**Finding a crystal with a target longitudinal speed of sound among crystals of space group Imma**

Which of 9 crystals of space group Imma has a longitudinal speed of sound of 3.4 km/s, within 0.2 km/s? To answer this, we run PET-OMat-S calculations in UPET, one candidate at a time.

The following table gives the mean atomic mass for each candidate, which is known before the search.

| candidate | mean atomic mass (u) |
|---|---|
| TiCrN2 | 31.97 |
| TiSnSe4 | 80.41 |
| Li2PtP2O7 | 31.91 |
| KPbBi | 151.76 |
| YScN2 | 40.47 |
| MnFeNi5Pt | 74.92 |
| VRu | 76.01 |
| NbVC2 | 41.97 |
| NaBiSe2 | 97.48 |

To choose the next candidate, I rely on earlier results for crystals of space group Imma: those with a higher mean atomic mass mostly have a lower longitudinal speed of sound. For the first candidate, VRu, we obtain 6.3 km/s. Since the last value is too high, the next candidate is NaBiSe2, with a higher mean atomic mass of 97.48 u. We obtain 3.3 km/s. That is close enough to 3.4 km/s, and the search ends with this crystal.